Which of the crystals of space group P-3m1 has the wanted effective hole mass: work so far

Using PBEsol in GPAW 26.7.0, we calculate the effective hole mass of 14 crystals of space group P-3m1 one at a time until we find one at 1.153 mₑ, within 0.070 mₑ. The crystal structures were relaxed beforehand with PBE, a different method from the one used for these values. Previous calculations supply the band gap of each candidate. They are summarised in the following table.

```
candidate   band gap (eV)
AlInCu2S4            1.31
CsAu3O2              1.89
CeAg2As2             0.40
Mg2GeO4              3.28
LaAl2BiO6            2.12
CsInI2               2.24
LaLuAl2O6            3.11
BaCd2P2              0.60
BaSrMg4Bi4           0.42
LaYAl2O6             3.31
CsAg3O2              1.35
TiSiO4               3.25
AlInCu2Se4           0.38
Sc2GaInO6            1.91
```

Within crystals of space group P-3m1, earlier results link a larger band gap to a larger effective hole mass in most cases. This relation shapes the choice of candidates.

Our first calculation was for BaCd2P2. Its effective hole mass is 0.143 mₑ. The result is below the target, which points to a crystal with a larger band gap. Next is CsAu3O2 (1.89 eV), giving 0.637 mₑ. The last two results define a straight line that reaches the target at a band gap of about 3.24 eV. Among those left, TiSiO4 is closest (3.25 eV), and its result is 1.141 mₑ. This is within the tolerance, so this crystal is the one sought.